Locating the strain along [001] under uniaxial stress at which Si2GeC (P1) attains a target volume per atom

Calculations with PET-OMat-S (UPET 0.3.1) are used to find the strain along [001] under uniaxial stress that brings the volume per atom of Si2GeC (P1) to 15.239 Å³, within 0.007 Å³. Calculations are available only at the following settings: 0, +0.5, +1 and +1.5 %.

At +0.5 %, the initial calculation yields 15.285 Å³. The current value is too high. Since stretching a crystal usually gives it more volume, the next run uses 0 % and gives 15.239 Å³. This lies within the tolerance, and the search ends.